**WSeS (Cm): setting the density by strain along [010] under uniaxial stress**

Calculations with GFN1-xTB, run in tblite 0.8.0, are used to find the strain along [010] under uniaxial stress at which WSeS (Cm) has a density of 8.986 g/cm³ to within 0.010 g/cm³. Calculations are restricted to -1.5, 0, +1.5 and +3 %, with no values in between.

At -1.5 %, the first result is 9.274 g/cm³. So far the value is too high. It is known that stretching a crystal usually lowers its density. Accordingly, 0 % is tried next and gives 9.174 g/cm³.

By a linear estimate the target lies at about +2.8 %. The nearest setting is +3 %, and it returns 8.992 g/cm³. The result is close enough to the target, and no further runs are needed.